The question is which of 8 films with (11-20) faces reaches an ionisation energy of 5.57 eV, within 0.09 eV. We answer it by calculating one candidate after the other with HSE06 in the unnamed plane-wave code. We start from values of band gap that were already calculated for every candidate:

| candidate | crystal structure | film | band gap (eV) |
|---|---|---|---|
| ZnSe(11-20) | R3m | 8.0 Å | 3.021 |
| MgTe(11-20) | NiAs type | 6.3 Å | 1.665 |
| Zn2Cd3Te3S2(11-20) | R3m | 8.5 Å | 2.353 |
| GaCdSbSe(11-20) | R3m | 15.1 Å | 1.485 |
| CdSnO3(11-20) | R3c | 5.5 Å | 2.377 |
| ZnSiO3(11-20) | R-3 | 4.8 Å | 4.561 |
| MgTiO3(11-20) | R3c | 5.1 Å | 5.048 |
| Mg2Zn3TeSe4(11-20) | R3m | 8.2 Å | 2.955 |

A useful guide comes from earlier results for films with (11-20) faces. Those with a larger band gap mostly have a higher ionisation energy, so we pick candidates with this in mind. We begin with Mg2Zn3TeSe4(11-20), for which the calculation gives 6.33 eV. Since we are above the target, we choose a crystal with a smaller band gap. MgTe(11-20), at 1.665 eV, gives 5.92 eV. This is too high, so we turn to a crystal with a smaller band gap: GaCdSbSe(11-20), whose band gap is 1.485 eV. It gives 5.34 eV. After three runs, the search ends without a match. Taken together, the results so far and the rule that guided the search place the wanted crystal at a band gap between 1.485 eV and 1.665 eV, yet none of the untried candidates falls in that range. The closest result was that of GaCdSbSe(11-20), at 5.34 eV.